**Finding the biaxial strain in the (0001) plane at which ScGaO3 (R32) reaches a target band gap**

Calculations with r2SCAN in the unnamed plane-wave code are used to determine the biaxial strain in the (0001) plane at which the band gap of ScGaO3 (R32) equals 4.1 eV, within a tolerance of 0.1 eV. Each run must use one of the following settings: -2.4, -1.2, 0, +1.2 and +2.4 %.

Starting at 0 %, the value comes out as 4.6 eV. The value is above the target, and one run alone does not indicate the direction of change. A second run at +1.2 % gives 4.4 eV. A linear estimate from the last two runs places the target near +3.0 %. We therefore run at +2.4 %, the closest setting available, and obtain 4.1 eV. This result lies within the tolerance of the target, and the search ends here.